Among 11 crystals of space group P3m1, I searched for one whose effective electron mass equals 0.60 mₑ to within 0.04 mₑ, using PBEsol calculations in VASP, one candidate at a time.

Earlier calculations provide the minimum direct gap for each candidate, as listed in the following table.

```
candidate     minimum direct gap (eV)
ZnCd3TeSe3                        0.5
Hf2SiGeO8                         3.8
CaMgO2                            2.9
Hf2Ge3SnO9                        3.2
Zn3Pb3SeS5                        1.2
ZnPbSe2                           1.3
ZrSi2SnO8                         3.2
Mg3HgTe2S2                        0.5
Si3GeO8                           4.7
MgCd3TeSe3                        0.6
Cd4Pb2Te3Se3                      0.4
```

Among crystals of space group P3m1, a larger minimum direct gap has mostly gone with a larger effective electron mass in earlier results, and I chose candidates accordingly. The effective electron mass of ZnCd3TeSe3, the first candidate, is 0.06 mₑ. Because this is too low, I picked CaMgO2 next, with a larger minimum direct gap (2.9 eV). The calculation yields 0.47 mₑ. A linear estimate from the last two points gives a minimum direct gap of about 3.7 eV, so I chose Hf2SiGeO8, whose minimum direct gap of 3.8 eV is the nearest among the remaining candidates. This gives 0.60 mₑ. With this result, the crystal meets the target value 0.60 mₑ, and no further candidates were needed.